**Searching antimony-doped crystals that contain selenium for a target substitution energy**

The aim is to find, among 12 antimony-doped crystals that contain selenium, one with a substitution energy of 2.862 eV (tolerance 0.070 eV). Candidates are calculated one by one using PET-OMat-S in UPET. Previous calculations supply the change in volume per atom of each candidate, shown in the table that follows.

```
candidate     crystal structure                                                                defect  change in volume (%)
Ag4SeS                     Amm2                                            Sb-doped, cell of 24 atoms                   1.7
Ge2Sn4Te3Se3                 Pm                                            Sb-doped, cell of 24 atoms                  -0.8
LiGaSe2                  Pna2_1                                            Sb-doped, cell of 32 atoms                   1.9
PbSe                  rock salt                                            Sb-doped, cell of 32 atoms                   0.3
Pb4Se3S                    R-3m                                            Sb-doped, cell of 32 atoms                   0.7
Mg2Zn2SeS3                 P3m1  Sb-doped, +1.6% biaxial strain in the (0001) plane, cell of 32 atoms                   1.3
ZnSe                   wurtzite    Sb-doped, +2% biaxial strain in the (0001) plane, cell of 36 atoms                   0.9
Sn3Te2Se                  P-3m1                                            Sb-doped, cell of 24 atoms                   0.3
KNaSe              half-Heusler                                            Sb-doped, cell of 24 atoms                   3.5
PtSe                   P4_2/mmc                                            Sb-doped, cell of 32 atoms                   1.3
MgHgTeSe                    R3m                                            Sb-doped, cell of 32 atoms                  -0.3
SrAgBiSe3                P2_1/m                                            Sb-doped, cell of 24 atoms                  -0.7
```

Earlier results for antimony-doped crystals that contain selenium show that those with a larger change in volume per atom mostly have a higher substitution energy, and this guided the choice of candidates.

1. Sb-doped SrAgBiSe3 is calculated first and gives 0.386 eV.
2. Too low. Moving to a larger change in volume per atom, the search takes Sb-doped KNaSe, at 3.5 %, which returns 2.874 eV.

This crystal is therefore the one sought, and the search ends here.